Which of 10 crystals that contain oxygen has a minimum direct gap of 2.6 eV, within 0.2 eV, is determined by calculating the minimum direct gap for one candidate at a time with evGW0@PBEsol in VASP. Structural relaxation had been carried out separately, with HSE06, prior to these calculations.

Known values of mean atomic mass for all candidates are given in the following table.

```
candidate	structure	mean atomic mass (u)
LaAlAu2O4	C2/m	78.0
La2MgTiO6	R-3	44.6
Na2InH4O4F	P4/nmm	20.7
Na2InH4BrO4	P4/nmm	25.7
NbAlO4	C2/m	30.6
Na2InH4ClO4	P4/nmm	22.0
LaInAu2O4	C2/m	89.0
Ba2HfTiO6	P4mm	59.7
Na2InH4IO4	P4/nmm	29.6
La2CdSiO6	R-3	51.4
```

Earlier results for crystals that contain oxygen show that those with a higher mean atomic mass mostly have a smaller minimum direct gap. For crystals that contain oxygen, this is used to guide the choice.

The first candidate is Na2InH4ClO4, with a calculated minimum direct gap of 6.6 eV. A higher mean atomic mass is sought because the last value is too high. The candidate LaInAu2O4 (89.0 u) is taken and gives 2.8 eV. This is the crystal that was looked for. The search is concluded after two runs.